### Screening crystals that contain aluminium by volume per atom

To identify which of 10 crystals that contain aluminium has a volume per atom of 12.310 Å³ within 0.600 Å³, we calculate the candidates one at a time with PBEsol in VASP 6.6.1.

For every candidate, the mean atomic mass is already known and appears in the following table.

| candidate | structure | mean atomic mass (u) |
|---|---|---|
| TiAlWC | P6_3mc | 68 |
| Al5Cu6 | C2/c | 47 |
| Al2In2Sb3As | Pm | 90 |
| Al2In3As3P2 | R3m | 69 |
| Ga3AlN4 | R3m | 37 |
| Al5Sb3AsP | Cm | 61 |
| AlCoNi | half-Heusler | 48 |
| Al3In3Sb4N2 | P3m1 | 78 |
| Ca2AlSbO6 | Fm-3m | 32 |
| LaTiAl2O6 | P-3m1 | 34 |

Among crystals that contain aluminium, a higher mean atomic mass mostly goes with a larger volume per atom in earlier results. We use this trend to choose the next candidate. For Al3In3Sb4N2, the first candidate, we obtain a volume per atom of 24.697 Å³. This is too high, so we turn to a crystal with a lower mean atomic mass: Al5Cu6, with 47 u, gives 14.238 Å³. The straight line through the last two results meets the target at a mean atomic mass of about 41 u, so Ga3AlN4, with 37 u, comes next. It gives 11.143 Å³. Search terminated without result. From the results so far and the search rule, the sought crystal should have a mean atomic mass between 37 u and 47 u. None of the untried candidates falls in this interval. Closest value obtained: 11.143 Å³, for Ga3AlN4.